**Tuning the density of TaWMo3P5 (P3m1) through the biaxial strain in the (10-10) plane**

We look for the biaxial strain in the (10-10) plane that gives TaWMo3P5 (P3m1) a density of 9.41 g/cm³, within 0.02 g/cm³, using PBEsol calculations in VASP. The available runs cover -2.4, -1.6, -0.8 and 0 % and nothing in between.

Starting from 0 %, the calculation gives 9.30 g/cm³. It is known that stretching a crystal usually lowers its density. With the current value too low, the search moves to -0.8 % and obtains 9.38 g/cm³. That step went the right way but not far enough, so the next run goes further, to -1.6 %. It gives 9.46 g/cm³. No setting reaches the target of 9.41 g/cm³. It lies between the results for the neighbouring settings -1.6 % and -0.8 %, but neither is within the tolerance. The closer of the two is -0.8 %, with 9.38 g/cm³, and a straight line between the two results meets the target at about -1.10 %.